### The transverse strain of BP (wurtzite) as a function of strain along [11-20] under uniaxial stress

The aim is to find the strain along [11-20] under uniaxial stress that brings the transverse strain of BP (wurtzite) to 0.23 %, to within 0.04 %. Calculations use GFN1-xTB in tblite. The available settings are -3, -1.5, +1.5 and +3 %, and runs are limited to these.

Starting at +3 %, the calculation yields -0.42 %. It is known that a crystal that is stretched in one direction usually shrinks across it. As the current value is too low, the search moves to -1.5 % and obtains 0.21 %. This lies within the tolerance of the target, so the search ends after two runs.